## Finding a chosen maximum zone-centre phonon frequency without LO shift in one of the crystals that contain cadmium

Goal: find among 12 crystals that contain cadmium one with a maximum zone-centre phonon frequency without LO shift of 372.93 cm⁻¹ within 10.00 cm⁻¹. Candidates are calculated one after another using PET-OMat-S in UPET. The bulk modulus of each candidate is known from earlier calculations. The table below lists them.

| candidate | structure | bulk modulus (GPa) |
|---|---|---|
| Al9CdCoMo | P-6m2 | 64 |
| NaCdAu2Ge2 | Imm2 | 46 |
| Ca2AlCd2As | P-6 | 45 |
| CdCoO2 | P4/mmm | 143 |
| ZnCd7Te4S4 | R3m | 42 |
| CdNi4HgO8 | I-4m2 | 121 |
| CdCuS2 | R3m | 62 |
| MnZn3Cd2O6 | P3m1 | 106 |
| Zn3Cd3TeS5 | P3m1 | 54 |
| BeCd2Te2Se | I-4m2 | 44 |
| Ga2CdS4 | spinel | 70 |
| Cd4HgSe4S | R3m | 45 |

For crystals that contain cadmium, earlier results link bulk modulus and maximum zone-centre phonon frequency without LO shift. A higher bulk modulus mostly means a higher maximum zone-centre phonon frequency without LO shift. The next candidate is chosen on that basis.

Starting candidate: Cd4HgSe4S, with 254.66 cm⁻¹. That is too low. Next comes a crystal with a higher bulk modulus: Ga2CdS4, at 70 GPa. It gives 371.27 cm⁻¹. This crystal fits. The search is complete after two runs.